Candidates come from a set of 9 crystals that contain palladium, and PBE calculations in GPAW give the maximum atomic spin moment of each in turn until one reaches 3.6 μB, within 0.1 μB. Before these calculations, we relax all crystal structures with PBEsol. The table below collects the density of states near the Fermi level of the candidates from earlier calculations.

| candidate | DOS within 0.2 eV of the Fermi level (states/eV per atom) |
|---|---|
| AlFeCu3Pd3 (P-4m2) | 0.6 |
| NiPd (P-3m1) | 1.9 |
| Ni6PdPt (P4/mmm) | 1.5 |
| MnFePd6 (Fm-3m) | 0.8 |
| FePd (CsCl type) | 1.4 |
| NiPd2Pt (Pmm2) | 1.6 |
| NiPd (R-3m) | 1.5 |
| Co2PdPt (Pmmm) | 1.1 |
| FeCo2Pd (Pmm2) | 0.9 |

The search draws on earlier results for crystals that contain palladium, which show that a higher density of states near the Fermi level mostly comes with a smaller maximum atomic spin moment.

For the first candidate, NiPd (P-3m1), the calculation yields a maximum atomic spin moment of 0.8 μB. The result lies below the target. We move to a lower density of states near the Fermi level and take MnFePd6 (0.8 states/eV per atom), which yields 3.8 μB. We next calculate FeCo2Pd, whose density of states near the Fermi level of 0.9 states/eV per atom lies nearest to the estimate of about 0.9 states/eV per atom from a straight line through the last two results. It gives 2.7 μB. The search ends here without a match. The results so far and the search rule place the wanted crystal at density of states near the Fermi level between 0.8 states/eV per atom and 0.9 states/eV per atom, but none of the untried candidates falls in that range. The closest result is that of MnFePd6, at 3.8 μB.